# Tuning the ionisation energy of Zn2TeSe (P3m1) by varying the thickness of a film with (11-20) faces

Which thickness of a film with (11-20) faces brings the ionisation energy of Zn2TeSe (P3m1) to 6.5 eV within 0.1 eV? HSEsol runs in VASP decide it. All structures had been relaxed with PBEsol before these calculations. The settings are limited to 4.1, 6.2, 8.3 and 10.3 Å.

Run 1, at 8.3 Å, gives 6.1 eV. Too low, and the direction is not yet known, so a second run at 6.2 Å: 6.2 eV. Moving further the same way, to 4.1 Å: 6.4 eV. That meets the target of 6.5 eV within tolerance after three runs. Search complete.